The aim is to find, among 9 crystals of three elements, one whose electronic permittivity equals 5.835 within 0.080. Candidates are calculated one at a time with LDA+U, using the unnamed code. For each candidate, the band gap from earlier calculations is given below.

| candidate | structure | band gap (eV) |
|---|---|---|
| SrTiO3 | cubic perovskite | 2.321 |
| MgCdTe2 | Pmc2_1 | 1.474 |
| YAgO2 | P6_3/mmc | 2.742 |
| Sr2TiO4 | I4/mmm | 2.376 |
| YCuO2 | P6_3/mmc | 3.477 |
| LiYO2 | P6_3/mmc | 3.428 |
| Sr2SnO4 | Cmce | 3.222 |
| YAuO2 | P6_3/mmc | 2.505 |
| MgTiO3 | cubic perovskite | 1.600 |

Among crystals of three elements, a larger band gap mostly goes with a lower electronic permittivity, according to earlier results. The search uses this trend.

1. Sr2TiO4 is calculated first and gives an electronic permittivity of 4.832.
2. The value is too low. We therefore turn to MgTiO3, whose band gap is smaller at 1.600 eV, and obtain 5.785.

This crystal meets the target, and no further candidates are examined.